We used UPET 0.3.1 with PET-OMat-S to work out which biaxial strain in the (100) plane gave Ba2TiTaO6 (P4/mmm) a density of 7.06 g/cm³, allowing 0.02 g/cm³ either way. Only the settings -2, -1, 0, +1 and +2 % are admissible for the calculations.

The first run, at -1 %, gave 7.37 g/cm³.

Since stretching a crystal usually lowers its density, and our value was too high, we went to 0 % next. It came out at 7.27 g/cm³.

Going by a straight line through the two latest results, the target sat at roughly +2.1 %. The closest setting on offer was +2 %, which came out at 7.06 g/cm³.

That fell inside the tolerance, and we were done after three runs.